### Finding the pressure that gives Sc2GaInO6 (P-6m2) the wanted lattice parameter a

The aim is to find the pressure at which Sc2GaInO6 (P-6m2) reaches a lattice parameter a of 3.382 Å, to within 0.001 Å. We use PBEsol calculations, run in VASP. The workflow supports runs at 0, 1.5, 3 and 6 GPa and at no other settings.

At 0 GPa, the first run gives 3.412 Å. The value so far is too high. Since pressure usually shortens the lattice parameters, the next setting to try is 1.5 GPa, which gave 3.404 Å.

A straight line through the last two runs reaches the target at about 5.6 GPa. The nearest available setting is 6 GPa, which gives 3.382 Å. This meets the target of 3.382 Å within the tolerance, so no further runs are needed.